The strain along [010] under uniaxial stress at which the volume per atom of Ta2Nb2TeC2S (Pmm2) reaches 15.10 Å³, within 0.01 Å³, is sought by calculations with PBE in VASP. No settings other than 0, +1, +2 and +3 % were considered in the runs.

Starting at 0 %, a value of 14.99 Å³ is obtained. So far the value is too low. +1 % is tried next, since stretching a crystal usually gives it more volume. It gives 15.05 Å³. From the last two runs, a straight line suggests about +1.8 %. The closest setting available is +2 %, which yields 15.10 Å³. The target of 15.10 Å³ is met within the tolerance, and the search is stopped.